## Dependence of the volume per atom of Hf3WO8 (Pmmm) on biaxial strain in the (001) plane

At which biaxial strain in the (001) plane does the volume per atom of Hf3WO8 (Pmmm) come to 11.05 Å³, within 0.01 Å³? This is determined from CHGNet 0.3.0 calculations carried out in the chgnet package. Only the settings 0, +1, +2 and +3 % are accessible to the calculations.

A first calculation at 0 % gives 10.95 Å³. The current value is too low. It is known that stretching a crystal usually gives it more volume. The search therefore moves to +2 %, which yields 11.14 Å³. The straight line through the two most recent results meets the target at roughly +1.1 %. At +1 %, the nearest setting that can be used, the calculation gives 11.05 Å³. Since this is within the tolerance, the search terminates here, having required three runs.

The table below lists every run from the preceding description, ordered by time of execution.

| strain (%) | volume per atom (Å³) |
|---|---|
| 0 | 10.95 |
| 2 | 11.14 |
| 1 | 11.05 |